The question now is which of 13 crystals of two elements has a Debye temperature of 331.0 K, to within 10.0 K. I calculate the Debye temperature with WC in GPAW 26.7.0, one candidate at a time. The table below lists the volume per atom of every candidate, taken from earlier calculations.

| candidate | structure | volume per atom (Å³) |
|---|---|---|
| SiSn | zinc blende | 26.9 |
| GaAs | wurtzite | 23.0 |
| Mg2C | antifluorite | 13.3 |
| PbS | rock salt | 25.6 |
| VZn3 | Cu3Au type | 13.4 |
| InAs | zinc blende | 28.1 |
| Mg2Ge | antifluorite | 21.6 |
| NbP | I4_1md | 15.6 |
| MnFe | CsCl type | 10.8 |
| BeTe | wurtzite | 22.1 |
| LiMg | CsCl type | 20.2 |
| SrTe | rock salt | 36.1 |
| Mg2Si | antifluorite | 21.1 |

I rely on a pattern seen earlier for crystals of two elements: those with a larger volume per atom mostly show a lower Debye temperature.

My first choice is VZn3, with a result of 432.7 K. Too high, then. I move to NbP, whose volume per atom is larger at 15.6 Å³, and get 551.8 K. Contrary to what the rule of thumb suggests, NbP is further from the target than before. The volume per atom alone does not settle the matter, so I go on. Since the value lies above the target, I choose a crystal with a larger volume per atom. This is GaAs (23.0 Å³), which gives 325.7 K. This is near enough to 331.0 K, and I take this crystal as the one sought.